At which pressure does the lattice parameter a of BaZrO3 (cubic perovskite) come to 4.1609 Å, within 0.0030 Å? We answer this with PBEsol calculations in CP2K. The search is limited to the settings 0, 3, 6 and 9 GPa.

At 0 GPa, the first run yields 4.2090 Å. The value so far is too high. We know that pressure usually shortens the lattice parameters. The next setting is therefore 3 GPa. It gives 4.1839 Å. From the last two runs, a straight line gives about 5.7 GPa. We take 6 GPa, the nearest setting. It returns 4.1608 Å. The target of 4.1609 Å is met within the tolerance. The search stops here.